Here we look for a crystal among 11 point defects in crystals that contain nitrogen with a defect formation energy of 9.5 eV, within 0.2 eV, calculating the defect formation energy with PBEsol in the unnamed plane-wave code candidate by candidate. Here are the candidates together with their outward shift of the neighbours, as found in earlier calculations.

```
candidate     crystal structure                                                                               defect  mean outward shift of neighbours (Å)
Al5GaAs3N3                 P3m1                                            N vacancy (site 2 of 3), cell of 47 atoms                                -0.097
Sc2Al2InN5                  R3m                                                         In vacancy, cell of 39 atoms                                 0.079
ZrHfN                    Pmn2_1                                                         Zr vacancy, cell of 23 atoms                                 0.045
Ti3Nb2CN4                    Cm                                            N vacancy (site 4 of 4), cell of 29 atoms                                 0.091
Mg4Si2GeSnN8                 P1                                           Mg vacancy (site 2 of 4), cell of 31 atoms                                 0.090
NbMoN2                    P-6m2                                                  Mo-on-Nb antisite, cell of 48 atoms                                -0.027
Ti2AlN                     Cmcm              Al vacancy, −0.5% biaxial strain in the (10-10) plane, cell of 31 atoms                                -0.011
ZrHfTi4N6                  C2/m                            N vacancy (next to 1 Hf, 3 Ti and 2 Zr), cell of 23 atoms                                 0.052
HfTi3CN3                    R3m  N vacancy (site 3 of 3), +4.5% biaxial strain in the (0001) plane, cell of 31 atoms                                 0.064
Sc3InN4                    Cmmm                                           Sc vacancy (site 2 of 2), cell of 31 atoms                                 0.140
Hf2AlN                 P6_3/mmc                                                  Al-on-Hf antisite, cell of 32 atoms                                -0.078
```

For point defects in crystals that contain nitrogen, earlier results point to a simple pattern: the outward shift of the neighbours and the defect formation energy tend to rise together. A larger outward shift of the neighbours mostly means a higher defect formation energy, and the choice follows from that. Starting with the Al vacancy in Ti2AlN, the calculation gives 3.3 eV. That is too low, so the next candidate has a larger outward shift of the neighbours: the Sc vacancy in Sc3InN4, with 0.140 Å. It gives 9.4 eV. That is close enough to 9.5 eV, which makes this the crystal the search was after.